The task is to find, among 9 crystals of three elements, one whose density is 9.45 g/cm³ within 0.20 g/cm³. The density comes from WC calculations in SIESTA 5.4.2, run for one candidate at a time. For each candidate the mean atomic mass is already available, as listed here.

```
candidate,structure,mean atomic mass (u)
Nb3N2O3,Cmc2_1,44
TiGeO4,P6_3mc,31
HgCdSe2,P-4m2,118
Pb5Se2S3,R-3m,129
TaNbO5,I4mm,51
Mg3ZnO4,R-3m,25
PbTiO3,cubic perovskite,61
Ni3Cu3Sn2,R3m,76
Al3GaRu2,C2,59
```

Earlier results for crystals of three elements show that those with a higher mean atomic mass mostly have a higher density. That guides the choice of the next candidate.

Starting with PbTiO3, the calculated density is 8.28 g/cm³. That is too low, so the next pick has a higher mean atomic mass: Ni3Cu3Sn2, with 76 u. It gives 9.40 g/cm³. This is close enough to 9.45 g/cm³, and the search ends here after two runs.